### Finding the right share of K replaced by Na for a chosen formation energy in K3SbO4 (P2/c)

At which share of K replaced by Na does the formation energy of K3SbO4 (P2/c) reach −1.804 eV/atom, give or take 0.001 eV/atom? Calculations with MACE-MPA-0+D3(BJ) in MACE 0.3.16 can answer that. The choice is limited to the settings that can actually be calculated, namely 0, 16.7, 50, 83.3 and 100 %.

The first run, at 50 %, gives −1.807 eV/atom. It is too low so far, but one run alone cannot tell us which way to move. A second run at 16.7 % gives −1.804 eV/atom. That is within the tolerance, so the search ends here after two runs.